### The share of B replaced by P at which YRu3B2 (P6/mmm) reaches a given lattice parameter a

The question here is what share of B replaced by P brings the lattice parameter a of YRu3B2 (P6/mmm) to 5.543 Å, within 0.003 Å. Runs with MACE-MPA-0 in MACE are used to find it. The settings covered by the runs are 0, 8.33, 16.67 and 25 %. No other settings can be checked with this data.

The search starts at 25 %, where the result is 5.608 Å. The search started at one end of the available settings. That first value is too high, so the remaining candidates all lie on one side, and 8.33 % comes next. Its result is 5.567 Å. Since the last step did not go far enough, 0 % is tried next, and it gives 5.541 Å. The result is within the tolerance, so the search stops here.